## Finding the biaxial strain in the (001) plane that gives TiGeO4 (Cmmm) a chosen volume per atom

We seek the biaxial strain in the (001) plane at which TiGeO4 (Cmmm) has a volume per atom of 9.828 Å³, within 0.020 Å³. The calculations use rigid-ion Morse in LAMMPS. The search is limited to the settings -1.6, -0.8, 0, +0.8 and +1.6 %.

First run: at 0 %, the value is 9.925 Å³. The value so far is too high. We know that stretching a crystal usually gives it more volume. The next setting is therefore -0.8 %. It gives 9.817 Å³.

The target of 9.828 Å³ is met within the tolerance. The search stops here. An interpolation between the runs puts exactly 9.828 Å³ at about -0.719 %.